## Selection of a crystal by band gap from crystals that contain cadmium

Which of 8 crystals that contain cadmium has a band gap of 0.32 eV, within 0.04 eV? We calculated the band gap with PW91 in Quantum ESPRESSO 7.5, one candidate at a time. These calculations were performed on structures relaxed earlier with r2SCAN.

Below, each candidate is listed together with its known mean atomic mass.

```
candidate   structure  mean atomic mass (u)
Cd3Se2S        Cmc2_1                    88
Cd2SeS           P3m1                    84
RbKCd2F6        Fm-3m                    46
Cd4Bi6ICl          C2                   155
Cd4P6ICl           C2                    66
Cd6TeSe4S          Cm                    96
MgCdHg2Te4       Pmm2                   131
Cd3TeSe2       Cmc2_1                   104
```

Among crystals that contain cadmium, a higher mean atomic mass has mostly been found together with a smaller band gap in earlier results, and the selection of candidates was guided accordingly. We began with Cd2SeS, for which the band gap is 0.64 eV. To lower the result, we selected a crystal with a higher mean atomic mass: Cd6TeSe4S, at 96 u. Its calculation yields 0.35 eV. The result lies within the tolerance, and this crystal is therefore the one sought.